We searched for the thickness of a film with (001) faces at which the mean nearest-neighbour distance of WSi2 (I4/mmm) equals 2.5066 Å to within 0.0030 Å. All runs used PET-MAD-S 1.6 as implemented in UPET 0.3.1. The accessible settings are restricted to 3.9, 7.8, 11.7 and 15.7 Å.

The starting point was 15.7 Å, which gave 2.5663 Å.

Starting at the limit of the range, the first run gave too high a value. The remaining settings all lie on one side of it. Of these, 7.8 Å comes next. Its run gives 2.5455 Å.

A further step in the same direction, to 3.9 Å, gave 2.5054 Å.

This lies within the tolerance of the target value. No further runs are needed.